The biaxial strain in the (010) plane is sought at which the minimum direct gap of LaLuAl2O6 (Pmma) comes to 4.31 eV, to within 0.01 eV. Runs use PBE with VASP. Calculations are available only at -3.6, -2.4, -1.2 and 0 %.

A first calculation at 0 % yields 4.36 eV. Because the first run, at the end of the range, gave too high a value, all remaining candidates lie on one side. The next is -1.2 %, with a result of 4.35 eV. Continuing in the same direction, the run at -2.4 % gives 4.31 eV. This satisfies the tolerance. No more settings are tried.